Among 12 crystals that contain nitrogen, one is sought whose band gap lies within 0.08 eV of 1.00 eV. The band gap is obtained candidate by candidate from rev-vdW-DF2 calculations in CP2K 2026.2. The mean nearest-neighbour distance of each candidate is known from earlier calculations and is listed below.

```
candidate  structure  mean nearest-neighbour distance (Å)
AgCSN            R3m                               1.5510
Ge3N4         P6_3/m                               1.8578
B2AsN           Pmm2                               1.5923
Ga2PN          P-6m2                               2.1227
SrZrN2          R-3m                               2.3770
Sc3InN4         C2/m                               2.2328
AlN        rock salt                               2.0330
HfWCN           P3m1                               2.1876
TiAlGeN        P-6m2                               2.3903
Mg2SbN3       Cmc2_1                               2.0443
Zr2SiN3        P-3m1                               2.1054
TiMoCN          P3m1                               2.1534
```

In earlier results for crystals that contain nitrogen, those with a larger mean nearest-neighbour distance have mostly shown a smaller band gap. The search makes use of this. Starting with Ge3N4, one obtains 1.82 eV. With the result above the target, AlN follows, having a mean nearest-neighbour distance of 2.0330 Å, which is larger. Its result is 4.44 eV. The result for AlN moved away from the target, against the rule of thumb, so the mean nearest-neighbour distance evidently does not decide the matter alone. With the result above the target, TiAlGeN follows, having a mean nearest-neighbour distance of 2.3903 Å, which is larger. Its result is 0.00 eV. From the last two results, a linear estimate suggests a mean nearest-neighbour distance of about 2.3098 Å. The remaining candidate nearest to this is SrZrN2 (2.3770 Å), giving 0.20 eV. The value lies below the target, so Sc3InN4, whose mean nearest-neighbour distance of 2.2328 Å is smaller, is calculated next, giving 1.00 eV. As the value meets the target of 1.00 eV within the tolerance, the search ends with this crystal.